The aim is to identify which of 11 crystals that contain cobalt has a maximum zone-centre phonon frequency without LO shift of 327.0 cm⁻¹, to within 20.0 cm⁻¹. The maximum zone-centre phonon frequency without LO shift is calculated with LDA in the unnamed code, one candidate at a time. Earlier calculations provide the volume per atom for every candidate. These values are collected below.

```
candidate             volume per atom (Å³)
TiCoNiSi6 (I4mm)                    13.584
CoSi2 (fluorite)                    12.224
Al3Co (P4/mmm)                      13.512
Sc2GaCo (P4/mmm)                    15.775
FeCo2Pt (C2/m)                      11.590
Al8Co3Ni4Rh (P4/mmm)                11.405
La2CoRuO6 (Fm-3m)                   11.260
Mn2FeCo (Pmmm)                      10.391
CoNiPd2Ge4 (Pm)                     14.017
InCo4Sn2Sb (I4/mmm)                 16.095
ZnCo6GeC2 (P4/mmm)                   9.746
```

The choice of candidates draws on earlier results for crystals that contain cobalt, which indicate that a larger volume per atom mostly goes together with a lower maximum zone-centre phonon frequency without LO shift. Starting with Al8Co3Ni4Rh, the calculated maximum zone-centre phonon frequency without LO shift is 404.8 cm⁻¹. To lower the result, a candidate with a larger volume per atom is selected, namely CoSi2 (12.224 Å³). It yields 347.5 cm⁻¹. This value is too high, so a crystal with a larger volume per atom is considered next: Al3Co, whose volume per atom is 13.512 Å³. It gives 320.9 cm⁻¹. With this result, the crystal sought has been found, the target of 327.0 cm⁻¹ having been met after three runs.